To identify which of 10 crystals of space group P3m1 that contain sulfur had a minimum direct gap of 1.7 eV within 0.1 eV, the candidates were calculated individually with PBEsol in SIESTA. Before these calculations, the structures were relaxed with r2SCAN.

Values of the mean atomic mass, already known for every candidate, are given in the table below.

```
candidate   mean atomic mass (u)
YAgS2                         65
Cd4Hg2SeS5                    91
MgCd2Hg3S6                    87
Hg2Pb4SeS5                   122
Mg2SeS                        40
Pb2SeS                       131
MgZn7Se2S6                    52
Zn2SeS                        60
Sn3TeSeS                      99
Mg4Hg2SeS5                    61
```

For crystals of space group P3m1 that contain sulfur, previous results indicated that the mean atomic mass and the minimum direct gap mostly moved in opposite directions, those with a higher mean atomic mass having a smaller minimum direct gap. This informed the selection.

Mg2SeS was calculated first, and its minimum direct gap was found to be 2.9 eV.

As the value exceeded the target, the next candidate was MgCd2Hg3S6, whose mean atomic mass was higher at 87 u. The result was 0.4 eV.

As the value fell short of the target, the next candidate was MgZn7Se2S6, whose mean atomic mass was lower at 52 u. The result was 1.7 eV.

This result identified the crystal that had been sought, after three runs.